## Searching crystals of space group P-42_1m for a given band gap

Which of 10 crystals of space group P-42_1m has a band gap of 1.18 eV, within 0.10 eV? To answer this, the candidates are calculated one at a time with PBE in GPAW. All structures had first been relaxed with PBEsol. For each candidate, the known mean atomic mass is listed below.

```
candidate     mean atomic mass (u)
Y2Si3N4O3                    30.51
Zn2Cd2TeSeS2                 78.28
SiGeO4                       27.45
SnSiO4                       35.13
HfAg4Se2S2                   92.45
IrWO4                        73.34
WO3                          57.96
TiAg4Se2S2                   77.93
WMoO4                        57.30
YAgTe2                      112.99
```

Earlier results for crystals of space group P-42_1m show that those with a higher mean atomic mass mostly have a smaller band gap. This guides the choice. Zn2Cd2TeSeS2 is the first candidate. Its band gap is 0.90 eV. This falls short of the target. The next crystal, TiAg4Se2S2, has a lower mean atomic mass of 77.93 u. Its result is 1.17 eV. The value is close enough to 1.18 eV. This crystal is therefore the answer.